Which of the crystals of the CdI2 type comes closest to the target volume per atom

Our aim was to identify, among 9 crystals of the CdI2 type, a crystal with a volume per atom of 11.6 Å³ to within 0.6 Å³. Each candidate's volume per atom was calculated in turn with r2SCAN+rVV10 in the unnamed code. The table below gives the mean atomic mass of each candidate, which was known before the search began.

```
candidate  mean atomic mass (u)
PtSe2                    117.67
PbI2                     153.67
TaO2                      70.98
SnSe2                     92.22
NbH2                      31.64
VSe2                      69.63
CeO2                      57.37
CoBr2                     72.91
Ti2O                      37.24
```

Since earlier work on crystals of the CdI2 type found that a higher mean atomic mass usually accompanies a larger volume per atom, the candidates were chosen with this in mind.

The search opened with VSe2, which gave 20.5 Å³. With the value above the target, we moved to Ti2O, whose mean atomic mass of 37.24 u is lower, and found 12.0 Å³. This is the crystal that was sought, so the search ended here after two runs.